Screening of crystals of space group P-4m2 for a prescribed band gap

Among 9 crystals of space group P-4m2, one with a band gap of 2.43 eV within 0.10 eV is searched for. Each candidate is calculated in turn with optB88-vdW using VASP 6.6.1. Relaxation of the crystal structures had been carried out with PBE in advance. For each candidate, the known mean atomic mass is given in the following table.

| candidate | mean atomic mass (u) |
|---|---|
| Cu2NCl | 44 |
| Cu2IN | 67 |
| ZrTiO4 | 34 |
| LiMg2Sc3In2 | 53 |
| ZrSi3O8 | 25 |
| ZrGe3O8 | 36 |
| ZrHfO4 | 56 |
| LiMg2In2Ir3 | 108 |
| ZrGeO4 | 38 |

For crystals of space group P-4m2, earlier calculations indicate that the band gap is mostly smaller where the mean atomic mass is higher. Candidates are selected with this in mind.

The first candidate is LiMg2Sc3In2, with a band gap of 0.00 eV. The result is too low. ZrSi3O8, whose mean atomic mass is lower at 25 u, follows and gives 3.52 eV. From a straight line through the two latest results, a mean atomic mass of about 34 u is expected. Of the remaining crystals, ZrTiO4 (34 u) is nearest, giving 2.38 eV. This matches 2.43 eV within the tolerance, so the search is concluded with this crystal.